We searched 8 crystals of two elements for one with a band gap of 1.39 eV, within 0.30 eV, calculating the band gap of each candidate in turn with B1WC in VASP 6.6.1. Before these calculations, the structures were relaxed with HSE06+D3.

The mean atomic mass of each candidate was already known and is listed below.

```
candidate  structure  mean atomic mass (u)
SnO             Cmce                  67.4
CO2             Pa-3                  14.7
Se2C        P4_2/mnm                  56.7
HfSe2      CdI2 type                 112.1
CO2         P4_2/mnm                  14.7
CO2             Pbcn                  14.7
SO2             Aea2                  21.4
InSe        P6_3/mmc                  96.9
```

Earlier results for crystals of two elements showed that those with a higher mean atomic mass mostly had a smaller band gap, and this guided the choice of candidates.

The first candidate was CO2 (P4_2/mnm), whose band gap came out at 8.29 eV. With the result too high, we chose InSe, whose mean atomic mass of 96.9 u was higher. Its calculation gave 1.27 eV. This crystal met the requirement, and no further candidates were checked.